A search over the biaxial strain in the (001) plane for a wanted minimum direct gap of W2MoSi6 (C222)

The question here is which biaxial strain in the (001) plane gives W2MoSi6 (C222) a minimum direct gap of 0.870 eV, to within 0.020 eV. Calculations with HSE06, run in VASP, are used to answer it. All calculations start from structures that were relaxed earlier with PBE. Calculations are available only at the following settings: 0, +1, +2 and +3 %.

The first run, at 0 %, gives 0.985 eV. The value obtained at the extreme setting used first is too high. This leaves only the settings on one side to be examined, beginning with +1 %, for which the calculation gives 0.860 eV. With this the target of 0.870 eV is met within the tolerance, and the search is complete.